We want to find the biaxial strain in the (001) plane at which Be2SiSnP4 (I-4) has a mean nearest-neighbour distance of 2.2427 Å, to within 0.0020 Å. The calculations are done with optB86b-vdW in VASP. Each run must use one of the settings 0, +1, +2 and +3 %. Other settings are not available.

The first run, at 0 %, gives 2.2283 Å. Known from physics: stretching a crystal usually moves its atoms apart. With the current value too low, the search moves to +2 % and obtains 2.2458 Å. The target is enclosed by the runs at 0 % and +2 %. We therefore take +1 %, between the two, and obtain 2.2370 Å. The target of 2.2427 Å is enclosed by the results for +1 % and +2 %, two neighbouring settings, but the tolerance is met by neither. The nearer result belongs to +2 % and is 2.2458 Å. If one joins the two results by a straight line, it crosses the target at about +1.6 %.